This search covers 9 crystals that contain oxygen. The target minimum direct gap is 2.86 eV, within 0.10 eV. Candidates are calculated one after the other with WC in SIESTA 5.4.2. For each candidate, earlier calculations provide the formation energy. These values are listed below.

```
candidate          formation energy (eV/atom)
HfZnO3 (R-3)                          −2.7564
LiNbO3 (C2/c)                         −2.6528
NaNb2CuO6 (R3)                        −2.2786
Zn2Al3GaO8 (R-3m)                     −2.6319
HfO2 (P4_2/nmc)                       −3.7808
Sr3Bi2O8 (R-3m)                       −1.7412
ZrO2 (I4_1/amd)                       −3.6185
Zn3CdO4 (Amm2)                        −1.4391
Zr2GeSnO8 (Cmm2)                      −2.5908
```

Among crystals that contain oxygen, a higher formation energy mostly goes with a smaller minimum direct gap, according to earlier results. We use this to choose the next candidate.

Start with Zn3CdO4. The run gives 0.40 eV.

Too low. So the next candidate has a lower formation energy. This is Zn2Al3GaO8, at −2.6319 eV/atom. Result: 3.58 eV.

A straight line through the last two results puts the target at a formation energy of about −2.3618 eV/atom. Closest among those left is NaNb2CuO6 (−2.2786 eV/atom), which gives 0.81 eV.

A linear estimate places the target near a formation energy of −2.5401 eV/atom. The next candidate is Zr2GeSnO8 (−2.5908 eV/atom), the closest of those remaining, with a result of 2.18 eV.

Result: no match found. The target was 2.86 eV. The search rule and the completed runs place the expected formation energy between −2.6319 eV/atom and −2.5908 eV/atom. None of the remaining candidates falls in that interval. Closest value: 2.18 eV, for Zr2GeSnO8.